The exercise asked at which share of Nb replaced by W the volume per atom of NbC (rock salt) reached 11.6 Å³, within 0.1 Å³. Calculations with RPBE in VASP were used to answer it. Only 0, 37.5, 50, 87.5 and 100 % were open to calculation, so the answer had to be chosen from among these values.

A first run was made at 100 %. It gave 10.6 Å³. With the first run at the end of the available range and its result too low, every remaining candidate lay on one side. We took 87.5 % next and obtained 10.7 Å³. The result had moved towards the target without reaching it, so 50 % was tried next, with 11.0 Å³ as the result.

The direction was right, though the step was too small. A run at 37.5 %, further along, gave 11.2 Å³. The linear estimate from the last two runs was about 12 %. The closest setting available was 0 %, and it gave 11.6 Å³. This fell within the tolerance, so the search was complete after five runs.